Aim of this series: the biaxial strain in the (001) plane giving MnFe2Co4Ni5 (Pmm2) a density of 8.570 g/cm³ within 0.008 g/cm³, found from runs with PBE in VASP. Only the settings -0.8, 0, +0.8 and +1.6 % were available for runs.

A first calculation at 0 % gave 8.626 g/cm³. So far the result was too high. It is known that stretching a crystal usually lowers its density. On that basis +1.6 % was chosen next. It gave 8.522 g/cm³.

A straight line through the last two runs reached the target at about +0.86 %. The nearest available setting was +0.8 %, which gave 8.571 g/cm³. That met the target within the tolerance. The search was closed after three runs.